## Picking out one of the crystals that contain germanium with a given formation energy

We have 11 crystals that contain germanium and want the one whose formation energy is -2.60 eV/atom, within 0.08 eV/atom. Each candidate gets its own PBEsol calculation in Quantum ESPRESSO, one after another.

Earlier calculations provide the volume per atom for all of the candidates, collected in this table:

\begin{tabular}{lrr}
\hline
candidate & structure & volume per atom (Å³) \\
\hline
Si4GePbN8 & I-4 & 11.0 \\
Ge7Sn & Amm2 & 24.3 \\
HfSi2GeO8 & Cmm2 & 9.4 \\
CoGe2 & Cmce & 14.0 \\
Si2Ge3Pb2C & Fmm2 & 22.4 \\
Cs2GeSnI6 & P4/m & 42.8 \\
Nb2Mo2Si5Ge3 & Amm2 & 14.4 \\
CdGeP2 & Cm & 22.8 \\
Hf2GeO3 & P-6m2 & 13.1 \\
V6SiGe & P-6m2 & 13.0 \\
GeSb2Te4 & R-3m & 28.8 \\
\hline
\end{tabular}

We lean on earlier results for crystals that contain germanium here, which show that those with a larger volume per atom mostly also have a higher formation energy.

The first calculation is for CdGeP2, and the result is 0.05 eV/atom. The result is too high, so a crystal with a smaller volume per atom comes next: HfSi2GeO8, with a volume per atom of 9.4 Å³. It gives -2.62 eV/atom. That matches the target of -2.60 eV/atom, so this is the crystal the search was after.